Which of 11 point defects in crystals that contain palladium has a substitution energy of 1.639 eV, within 0.050 eV? The substitution energy was calculated with PET-OMAD-S in UPET 0.3.1, one candidate at a time.

For reference, here is the change in volume per atom of every candidate, taken from previous calculations.

| candidate | crystal structure | defect | change in volume (%) |
|---|---|---|---|
| PdPtSiGe | P2_1/m | Sb-doped, cell of 32 atoms | 1.74 |
| SrGa2CdPd | Cmme | Au-doped, cell of 30 atoms | −0.99 |
| ScTaPd6 | P4/mmm | Zr-doped, cell of 32 atoms | 0.27 |
| ZrPdSn | half-Heusler | In-doped, cell of 24 atoms | 0.11 |
| SrZnPdSi2 | I-4m2 | Cu-doped, cell of 25 atoms | −0.68 |
| GaNiPdAs | Pmn2_1 | Pt-doped, cell of 32 atoms | 0.19 |
| Pd4SiGe | P-6 | As-doped, cell of 36 atoms | 0.23 |
| PdBi | NiAs type | As-doped, cell of 32 atoms | −1.36 |
| ZnPdP4 | Pc | Au-doped, cell of 24 atoms | 1.62 |
| Pd3P | Pnma | S-doped, cell of 32 atoms | 0.37 |
| ZnPd | P4/mmm | In-doped, cell of 32 atoms | 1.82 |

Earlier data on point defects in crystals that contain palladium point the way here. Those with a larger change in volume per atom mostly show a higher substitution energy.

A first calculation for Pt-doped GaNiPdAs yields a substitution energy of −0.036 eV.

That is too low, so a crystal with a larger change in volume per atom comes next: In-doped ZnPd, with a change in volume per atom of 1.82 %. It gives 1.627 eV.

This crystal meets the target of 1.639 eV and is the one we wanted. The search took two runs.